The aim is to find the biaxial strain in the (001) plane at which Na4LiF5 (I4/mmm) has a density of 2.67 g/cm³, to within 0.01 g/cm³. Each run uses PBE in the unnamed plane-wave code. Only the settings -2, -1, 0, +1 and +2 % can be computed.

At 0 %, the starting point, the result is 2.63 g/cm³. The value so far is too low. Since stretching a crystal usually lowers its density, the next setting is -2 %. It gives 2.71 g/cm³. By a linear estimate from the two most recent runs, the target lies at about -1.0 %. At -1 %, the nearest available setting, the result is 2.67 g/cm³. This meets the tolerance. The search is complete.